We search 9 crystals that contain titanium for a band gap of 2.974 eV, with a tolerance of 0.100 eV, calculating one candidate at a time with PBE in GPAW 26.7.0. The table below lists the mean nearest-neighbour distance of every candidate, taken from earlier calculations.

```
candidate      structure  mean nearest-neighbour distance (Å)
Ca2ZrTiO6           Amm2                                 2.00
BaLa2TiO6            R32                                 2.12
Ti4NbW2MoSi8        Amm2                                 2.60
Ca2TiNbO6         P4/mmm                                 2.11
Ba2SrTi4PbO12         Cm                                 2.04
CaTiO3              Pnma                                 2.05
TiPtSi              Pnma                                 2.49
TiVGe2              Cmmm                                 2.57
BaCaTi2O6           Pmm2                                 2.02
```

Among crystals that contain titanium, a larger mean nearest-neighbour distance has mostly gone with a smaller band gap in earlier results. This helps us decide which candidate to try.

The search begins with TiPtSi, for which the result is 0.000 eV. The value lies below the target, and the next choice is therefore Ca2ZrTiO6, with a smaller mean nearest-neighbour distance of 2.00 Å. Its result is 3.020 eV. As this falls within the tolerance, the search ends with this crystal, after two runs in total.